The task is to find which of 15 crystals that contain lead has a band gap of 0.5 eV, within 0.1 eV. For this, the band gap of one candidate after another is calculated with PBE, using GPAW 26.7.0.

The table below gives the formation energy for each candidate, as obtained in earlier calculations.

| candidate | formation energy (eV/atom) |
|---|---|
| PbZrO3 (Pnma) | -2.4779 |
| PbZrO3 (P4mm) | -2.4776 |
| TiCu2PbSe4 (I-4) | -0.5056 |
| SiGePbN4 (Pm) | 0.1674 |
| GeSn2Pb3 (P3m1) | 0.1795 |
| HgPb5Te6 (P-6m2) | -0.2675 |
| PbTiO3 (P4/mbm) | -2.2536 |
| NbRuPb2O6 (P4/mmm) | -1.5416 |
| HfAg4SnPb2Se8 (C2) | -0.4163 |
| Ge2PbC (P-6m2) | 0.6485 |
| TiPbN2 (R-3m) | -0.3374 |
| SrZrTiPbO6 (Pm) | -2.7845 |
| SnPb2Se2S (P3m1) | -0.5059 |
| ZnPb2Se2S (Cm) | -0.5204 |
| ZnPb2Te2S (P3m1) | -0.3129 |

From earlier results it is known that, for crystals that contain lead, the band gap is mostly smaller when the formation energy is higher. This rule, which is limited to crystals that contain lead, is followed here.

A value of 1.1 eV is obtained for ZnPb2Se2S, the first candidate. This result is too high, so a crystal with a higher formation energy is chosen next: SiGePbN4, whose formation energy is 0.1674 eV/atom. It gives 0.5 eV. This result lies within the tolerance, and the search among the crystals is stopped here after two runs.